Share of As replaced by Sb needed to reach a target formation energy in Al4As3P (I-42m)

We look for the share of As replaced by Sb at which the formation energy of Al4As3P (I-42m) equals -0.24 eV/atom, allowing a tolerance of 0.01 eV/atom. The answer comes from calculations with MACE-MPA-0 in MACE 0.3.16. The runs were limited to 0, 33.3, 66.7 and 100 %, and any answer has to be chosen from among these settings.

We begin at 66.7 %, where the calculation gives -0.33 eV/atom.
This is too low, and with only one run it is not yet clear which way to go. A second run is therefore made at 33.3 %, giving -0.41 eV/atom.
That moved away from the target. We therefore turn to the other side and try 100 %, obtaining -0.24 eV/atom.
This is within the tolerance, so the search ends here.